Share of Ga replaced by Al needed for a given band gap in GaSb (zinc blende)

Which share of Ga replaced by Al gives GaSb (zinc blende) a band gap of 1.491 eV, within 0.100 eV? Runs with HSEsol in VASP settle it. Before these calculations, each structure was relaxed with PBEsol. Calculations can be done at 0, 25, 50, 75 and 100 % and at no other setting.

At 0 % the result is 0.864 eV. Starting at the extreme setting left a value that is too low. Every remaining setting lies on one side. The next run uses 50 % and gives 1.119 eV.

Still short of the target after a step in the right direction. At 100 % the result is 1.789 eV. By a straight line through the last two points, the target lies at about 78 %. 75 % is the nearest setting and gives 1.143 eV. No setting meets the target. 75 % and 100 % are neighbours, and the target lies between their results, but neither is within the tolerance. The closest is 100 %, with 1.789 eV. A straight line between the two results reaches 1.491 eV at about 88 %.

The table gives every run from this text in the order it was made.

| share replaced (%) | band gap (eV) |
|---|---|
| 0 | 0.864 |
| 50 | 1.119 |
| 100 | 1.789 |
| 75 | 1.143 |